**Locating a chosen density among crystals that contain titanium**

The goal is a crystal with a density of 4.9 g/cm³, within 0.2 g/cm³. The candidates are 9 crystals that contain titanium. We compute them one after another with MACE-MPA-0+D3(BJ) in MACE.

The mean atomic mass is already known for every candidate, as listed below.

| candidate | mean atomic mass (u) |
|---|---|
| Ba3Ti2O7 (Fmm2) | 52 |
| Zr3TiO8 (I-42m) | 37 |
| Li8TiO6 (P6_3cm) | 13 |
| TiO2 (P6_422) | 27 |
| Ba2TiSiO6 (Fm-3m) | 45 |
| Mg4TiSnO8 (P2/m) | 28 |
| TiVO4 (P2_1/m) | 27 |
| LaTiAlPbO6 (F-43m) | 52 |
| TiVP4O14 (P1) | 22 |

In earlier results for crystals that contain titanium, a higher mean atomic mass usually accompanies a higher density. Candidates are chosen with this in mind.

1. We start with Ba3Ti2O7, which gives 5.9 g/cm³.
2. The value lies above the target, so we move to a lower mean atomic mass. Zr3TiO8 has 37 u and gives 5.5 g/cm³.
3. By a linear estimate, the target corresponds to a mean atomic mass of about 15 u. Li8TiO6, at 13 u, is the nearest remaining choice. It yields 2.3 g/cm³.
4. The last two results define a straight line. It meets the target at a mean atomic mass of roughly 32 u. We take Mg4TiSnO8 (28 u), the nearest candidate left, and obtain 4.3 g/cm³.

The search ends without a match. The results so far and the search rule place the wanted crystal at a mean atomic mass between 28 u and 37 u. No untried candidate has a mean atomic mass in that range. The closest result was that of Zr3TiO8, at 5.5 g/cm³.